## Matching a set maximum zone-centre phonon frequency without LO shift within a group of crystals of space group Pm

The task is to find a crystal among 11 crystals of space group Pm whose maximum zone-centre phonon frequency without LO shift is 360.6 cm⁻¹. A deviation of 6.0 cm⁻¹ is allowed. We calculate one candidate after another with PET-OMat-S+D3(BJ) in UPET. For each candidate, the volume per atom is already known from previous calculations. The table collects them.

| candidate | volume per atom (Å³) |
|---|---|
| Zn3Cd3Te4S2 | 28.08 |
| HfSn3Se4S4 | 24.06 |
| TaNbAs2O10 | 11.69 |
| Mn2Cd4Te3Se3 | 30.10 |
| In4TeSe2S | 30.26 |
| ZrSnSe2S2 | 23.88 |
| ZrHfP2Cl2 | 22.64 |
| Zn3HgSe4 | 24.26 |
| HgPb3SeS3 | 31.43 |
| Mg3Cd3Te4S2 | 30.13 |
| Sb4Te5S | 30.53 |

Earlier data on crystals of space group Pm help here. In these, the maximum zone-centre phonon frequency without LO shift is mostly lower where the volume per atom is larger. This tells us which candidate to try.

In4TeSe2S is calculated first. Its maximum zone-centre phonon frequency without LO shift is 268.7 cm⁻¹. This is too low. So we pick a crystal with a smaller volume per atom: Mn2Cd4Te3Se3, with 30.10 Å³. It gives 215.5 cm⁻¹. The value for Mn2Cd4Te3Se3 is further from the target than before. The volume per atom alone does not decide the outcome. We keep searching. We are below the target. Next is Zn3HgSe4, with a smaller volume per atom of 24.26 Å³. Its result is 227.3 cm⁻¹. We are below the target. Next is ZrHfP2Cl2, with a smaller volume per atom of 22.64 Å³. Its result is 356.1 cm⁻¹. The tolerance is met. We have found the crystal we were looking for.